### Finding the isotropic strain that gives SrTiO3 (cubic perovskite) a chosen volume per atom

At which isotropic strain does the volume per atom of SrTiO3 (cubic perovskite) reach 11.75 Å³, to within 0.06 Å³? Calculations with PBEsol in the unnamed code are used to find out. A run may be requested at 0, +0.6, +2.4 and +3 %, but not at any other setting.

A first calculation at +3 % yields 12.88 Å³. So far the result is too high. Given that a stretched lattice has more volume per atom, the setting on the side indicated is +2.4 %, and it yields 12.65 Å³. The last two points, joined by a straight line, reach the target at about +0.05 %. The closest available setting, 0 %, gives 11.78 Å³. That is close enough to the target to count, and the search ends here.